Which of these 13 films that contain aluminium has an electron affinity of 4.048 eV, give or take 0.080 eV? We work through them one by one with r2SCAN runs in GPAW.

Below is the band gap per candidate, as found in earlier calculations.

| candidate | crystal structure | film | band gap (eV) |
|---|---|---|---|
| Al2SbAs(11-20) | P3m1 | 8.4 Å | 1.67 |
| AlIn2As3(100) | I-4m2 | 8.4 Å | 1.36 |
| GaAlAs2(11-20) | R3m | 10.1 Å | 1.13 |
| AlInAs2(100) | Pmn2_1 | 8.3 Å | 1.58 |
| AlSb(110) | zinc blende | 6.5 Å | 0.31 |
| AlGa2Sb2As(11-20) | P3m1 | 8.5 Å | 1.08 |
| Al4GaAs5(010) | Cm | 8.0 Å | 1.49 |
| AlGaInAs3(10-10) | P6_3mc | 3.5 Å | 1.91 |
| Al2In3As3P2(010) | Cm | 6.2 Å | 0.87 |
| Al2PN(100) | P-4m2 | 16.0 Å | 1.04 |
| AlBN2(010) | Cm | 5.3 Å | 2.44 |
| Sc4AlN5(010) | Immm | 4.4 Å | 1.22 |
| Al3Ga2Sb5(100) | Imm2 | 8.7 Å | 0.99 |

Among films that contain aluminium, a larger band gap mostly goes with a smaller electron affinity in earlier results. We use that to guide the choice. The first run is Al2PN(100), giving 3.962 eV. Below target. Next is Al3Ga2Sb5(100), with a smaller band gap (0.99 eV). Result: 4.001 eV. This is the crystal we were looking for, found after two runs.